**Crystals of two elements: selection by minimum direct gap**

Calculations with PBE+D3(BJ) in CP2K 2026.2 are made for one candidate after another, to find which of 11 crystals of two elements has a minimum direct gap of 1.85 eV within 0.10 eV. Before these calculations, the structures were relaxed with r2SCAN, which is not the method used here.

Known values of the mean atomic mass for the candidates are as follows.

| candidate | structure | mean atomic mass (u) |
|---|---|---|
| CaH2 | P6_3/mmc | 14.0 |
| K2O | antifluorite | 31.4 |
| SiO2 | P6_222 | 20.0 |
| Na3Sb | P6_3/mmc | 47.7 |
| CsI3 | Pnma | 128.4 |
| SiC | P6_3mc | 20.0 |
| GeO2 | Pccn | 34.9 |
| BaH2 | Pnma | 46.4 |
| Cs2Te3 | Cmc2_1 | 129.7 |
| CdP2 | Pna2_1 | 58.1 |
| InBr3 | R-3c | 88.6 |

Within crystals of two elements, earlier data show that crystals with a higher mean atomic mass mostly have a smaller minimum direct gap. This is used to direct the search.

The first candidate is InBr3, whose minimum direct gap comes out as 1.17 eV. This is too low, so a crystal with a lower mean atomic mass is taken next: CdP2, whose mean atomic mass is 58.1 u. It gives 1.76 eV. The crystal therefore meets the requirement, and the search stops after two runs.